The aim here is to find the strain along [0001] under uniaxial stress at which AlBN2 (P3m1) has a maximum zone-centre phonon frequency without LO shift of 964.3 cm⁻¹, give or take 4.0 cm⁻¹, using calculations with PBE in SIESTA 5.4.2. Any answer has to come from a short list, since runs are available at -1.2, 0, +1.2 and +2.4 % and nowhere in between.

Starting at 0 %, we obtain 1014.9 cm⁻¹.

The result lies above the target. To learn which way to move, we need a second point, so the next run is at −1.2 %. It comes out at 1041.9 cm⁻¹.

The linear estimate from the two latest runs is about +2.2 %. Running at +2.4 %, the nearest possible setting, gives 964.7 cm⁻¹.

The result is within the tolerance, so the search finishes after three runs.